# Progress on adjusting biaxial strain in its plane to bring the ionisation energy of Sb2Te2Se (single layer) to a target value

At which biaxial strain in its plane does Sb2Te2Se (single layer) reach an ionisation energy of 5.02 eV, within 0.01 eV? We settle this with PBE calculations done in VASP. We can run the calculation at -0.5, 0, +0.5 and +1 %, but not at settings between these values.

The first run, at +1 %, gives 5.09 eV.

The first run already used the setting at the end of the range, and its value came out too high. Only settings on one side remain, so the next run used 0 %, which gave 5.02 eV. That meets the target of 5.02 eV within the tolerance, which ends the search after two runs.